Search for a specified maximum zone-centre phonon frequency without LO shift among crystals of four elements

Which of 14 crystals of four elements has a maximum zone-centre phonon frequency without LO shift of 188.81 cm⁻¹, to within 20.00 cm⁻¹? To answer this, the maximum zone-centre phonon frequency without LO shift is calculated for individual candidates in turn, using MACE-MPA-0+D3(BJ) in MACE 0.3.16. The candidates and their volume per atom, as obtained in earlier calculations, are listed in the table below.

```
candidate            volume per atom (Å³)
Mg3Zn2CdS6 (P3m1)                  21.863
Sb2AsBr2Cl (Pmn2_1)                28.654
TiCdCl2O2 (Pmm2)                   18.490
BaSrAs4O12 (P2/m)                  13.273
SrTi2B2O7 (R32)                    15.809
Al4Te2SeS (P3m1)                   26.376
Y2GaInSe6 (P-6m2)                  27.191
GdAlGa2O6 (Cm)                     12.315
Sr2HfTiO6 (Amm2)                   13.160
Ga6SbAsP4 (Cm)                     21.859
ZnCdGeO4 (Pmma)                    11.988
ZrTi2Pb3O9 (P4/mmm)                13.149
BaCaTi2O6 (Imm2)                   12.210
Sr2ZrSnO6 (Amm2)                   14.075
```

Within crystals of four elements, earlier results show a lower maximum zone-centre phonon frequency without LO shift for most of those with a larger volume per atom. This serves as a guide in choosing among the candidates. For SrTi2B2O7, the first candidate, the calculated maximum zone-centre phonon frequency without LO shift is 1139.11 cm⁻¹. To lower the result, the next crystal has a larger volume per atom: Sb2AsBr2Cl, at 28.654 Å³. Its calculation gives 199.83 cm⁻¹. The crystal sought has thus been found after two runs.